At which strain along [1-100] under uniaxial stress does the volume per atom of Al2GaIn2P5 (R3m) come to 23.205 Å³, within 0.020 Å³? This question is addressed by SevenNet-l3i5 calculations performed with SevenNet 0.13.0. No settings other than 0, +1.2, +2.4 and +3.6 % were included in the calculations.

An initial run at 0 % yields 22.902 Å³.

The present value is too low. Because stretching a crystal usually gives it more volume, the appropriate next setting is +2.4 %, and this yields 23.192 Å³.

The target is reproduced within the tolerance, and the search terminates at this point.